**Reaching a target volume per atom in BN (Fmm2) by adjusting the strain along [100] under uniaxial stress**

The question here is at which strain along [100] under uniaxial stress the volume per atom of BN (Fmm2) reaches 8.918 Å³, within 0.010 Å³. We answer it with r2SCAN+rVV10 calculations in VASP. The available settings are limited to -2.4, -1.2, 0, +1.2 and +2.4 %.

The first calculation is done at 0 %. It comes out at 8.852 Å³. Our current value is too low, and stretching a crystal usually gives it more volume. The search therefore moves to +1.2 %, which gives 8.921 Å³. This is close enough to the target, and no further runs are needed. An interpolation between the runs puts exactly 8.918 Å³ at about +1.15 %.